We run UPET 0.3.1 with PET-MAD-S 1.6 at several values of the biaxial strain in the (10-10) plane until the density of PtRu9 (P-6m2) lies within 0.010 g/cm³ of 13.392 g/cm³. We restrict the calculations to the settings -1.5, -1, -0.5 and 0 %, since the setup admits no others.

We start at −1 % and obtain 13.568 g/cm³. The current value is too high. Since stretching a crystal usually lowers its density, the search moves to 0 %, which gives 13.388 g/cm³.

This is close enough to the target of 13.392 g/cm³, and the protocol ends after two runs. Between the runs, linear interpolation puts the exact value of 13.392 g/cm³ near −0.022 %.